## Setting the lattice parameter a of ScAlN2 (P3m1) by means of pressure

The lattice parameter a of ScAlN2 (P3m1) depends on the pressure. The aim is a value of 3.301 Å, within 0.002 Å. The runs use PET-OMat-S in UPET. Calculations are available only at 0, 3, 6 and 9 GPa.

A first calculation at 0 GPa yields 3.344 Å.
A result that is too high calls for a change of setting. The change is chosen because pressure usually shortens the lattice parameters. 6 GPa is taken next. It yields 3.313 Å.
A straight line through the last two runs reaches the target at about 8.3 GPa. The nearest available setting is 9 GPa. It gives 3.301 Å.
The tolerance is met. The search took three runs in total.